The effective hole mass of crystals that contain aluminium and the search for a target value

Task: find which of 14 crystals that contain aluminium has an effective hole mass of 0.43 mₑ within 0.05 mₑ, calculating the effective hole mass with LDA in SIESTA for one candidate at a time. The geometries come from an earlier relaxation with PBEsol. Known minimum direct gaps of the candidates, from earlier calculations:

| candidate | minimum direct gap (eV) |
|---|---|
| Al2CdS4 (spinel) | 2.466 |
| Al3Ga4N7 (R3m) | 2.529 |
| AlGaO3 (R-3) | 4.197 |
| GaAlN2 (Cm) | 3.089 |
| ScZnAlO4 (R3m) | 2.582 |
| AlB3P2N2 (P3m1) | 1.155 |
| MgZrAl2O6 (Imm2) | 3.496 |
| Al2GaInP4 (R3m) | 1.172 |
| Al2GaBN4 (I-42m) | 3.035 |
| GaAl3N4 (Pm) | 3.696 |
| Al2CdTe4 (I-4) | 1.723 |
| YAlN2 (P3m1) | 2.490 |
| InAlN2 (P3m1) | 1.093 |
| Sc3Al2InN6 (Cm) | 1.142 |

In earlier results for crystals that contain aluminium, minimum direct gaps and effective hole masses mostly rise together, a larger minimum direct gap going with a larger effective hole mass. This guides the choice. Start with GaAl3N4: 0.65 mₑ. To come down, the search turns to a smaller minimum direct gap: GaAlN2 (minimum direct gap 3.089 eV) yields 0.60 mₑ. Too high, hence ScZnAlO4, with minimum direct gap 2.582 eV, which is smaller. It gives 1.00 mₑ. ScZnAlO4 moves away from the target, so minimum direct gap is not the only factor. Continuing. To come down, the search turns to a smaller minimum direct gap: AlB3P2N2 (minimum direct gap 1.155 eV) yields 0.40 mₑ. This crystal is therefore the answer, found after four runs.